A search through crystals that contain mercury for a given mean nearest-neighbour distance

The task is to pick out, among 11 crystals that contain mercury, one with a mean nearest-neighbour distance of 2.76 Å, within 0.02 Å. Each candidate is calculated in turn with PET-OMat-S in UPET.

The mean atomic mass of all candidates is already available and is shown below.

```
candidate           mean atomic mass (u)
Hg5PbS6 (P3m1)                    116.88
CdCu2HgS4 (P3m1)                   71.04
Mn6Hg2CN (P4/mmm)                  75.68
Hg3PbTe2Se2 (R3m)                 152.76
Mg2Cd2HgSe5 (P3m1)                 86.89
CaHgGeSe3 (P-6)                    91.70
Hg4TeSe3 (P-43m)                  145.86
Cu2HgSiTe4 (I-42m)                108.27
Hg4Te2SeS (C2/m)                  146.07
Cu2HgGeS4 (I-42m)                  66.07
Ga2HgS4 (I-4)                      66.90
```

In earlier calculations on crystals that contain mercury, a higher mean atomic mass has mostly been accompanied by a larger mean nearest-neighbour distance, which gives the search a sensible direction.

The first candidate is Hg3PbTe2Se2, and its mean nearest-neighbour distance comes out at 3.00 Å. Since the value is above the target, the search moves to a crystal with a lower mean atomic mass, namely Hg5PbS6 (116.88 u), which gives 2.61 Å. That is too low, so the next candidate should have a higher mean atomic mass: Hg4TeSe3, with 145.86 u. It gives 2.75 Å. That is within the tolerance, so this crystal is the one the search was looking for, found after three runs.